Among 12 sulfur-doped crystals, the aim is to find a crystal with a maximum gap near the Fermi level of 3.96 eV, within 0.10 eV. The calculations use LDA in VASP 6.6.1 and treat one candidate at a time. The following table lists the distance to the site's neighbours of each candidate, taken from earlier calculations.

| candidate | crystal structure | defect | mean distance to neighbours (Å) |
|---|---|---|---|
| Si5GeN8 | Pm | S-doped, cell of 42 atoms | 2.1101 |
| MgZn4CdO6 | P3m1 | S-doped, cell of 36 atoms | 2.2693 |
| Al2AsP | R3m | S-doped, +1.5% biaxial strain in the (0001) plane, cell of 28 atoms | 2.4391 |
| Al4AsP3 | Pm | S-doped, cell of 32 atoms | 2.4269 |
| AlN | wurtzite | S-doped, cell of 36 atoms | 2.2435 |
| Si2GeN4 | P2_1/m | S-doped, cell of 28 atoms | 2.3160 |
| Ga2InAsP2 | P3m1 | S-doped, cell of 24 atoms | 2.4781 |
| BiSbTeSe2 | – | S-doped, sheet, cell of 20 atoms | 2.6898 |
| Al3As2P | I-4m2 | S-doped, cell of 30 atoms | 2.4282 |
| Si3N4 | P31c | S-doped, cell of 28 atoms | 2.0838 |
| GaAl3N4 | P3m1 | S-doped, cell of 32 atoms | 2.2454 |
| ScAlInN3 | P3m1 | S-doped, cell of 24 atoms | 2.3467 |

Since earlier results for sulfur-doped crystals show that those with a larger distance to the site's neighbours mostly have a smaller maximum gap near the Fermi level, the distance to the site's neighbours of each candidate offered a guide to where its maximum gap near the Fermi level would lie. For the first candidate, S-doped BiSbTeSe2, the calculated maximum gap near the Fermi level is 0.84 eV. This is too low, so a crystal with a smaller distance to the site's neighbours is next: S-doped AlN, whose distance to the site's neighbours is 2.2435 Å. It gives 3.97 eV. The crystal therefore meets the condition, and no further candidates need to be checked.